Our goal: tune the biaxial strain in the (0001) plane until the band gap of Cs2Tl2I3Cl3 (R3m) comes to 0.61 eV, to within 0.01 eV. Each run is a PBE calculation done in VASP. We took the structures as relaxed with PBEsol and did not relax them again. The list of possible settings is short: -1, -0.5, 0, +0.5 and +1 %. Nothing outside that list can be run.

Starting at −0.5 %, we get 0.53 eV.
That is too low, and from one run we can't tell which way to go. So we try +0.5 % as well, which gives 0.61 eV.
This is close enough to 0.61 eV, and we can stop after two runs.